The biaxial strain in the (0001) plane at which the density of Si (P6_3/mmc) reaches 2.20 g/cm³, within 0.01 g/cm³, is sought by calculations with PW91 in SIESTA 5.4.2. Calculations are available for 0, +1, +2 and +3 % only.

The first calculation, at 0 %, results in 2.24 g/cm³.

It is known that stretching a crystal usually lowers its density. As the current value is too high, +2 % is run next and gives 2.16 g/cm³.

A straight line through the last two runs reaches the target at about +1.0 %. The nearest available setting, +1 %, gives 2.20 g/cm³.

The target of 2.20 g/cm³ is met within the tolerance, and the search is stopped.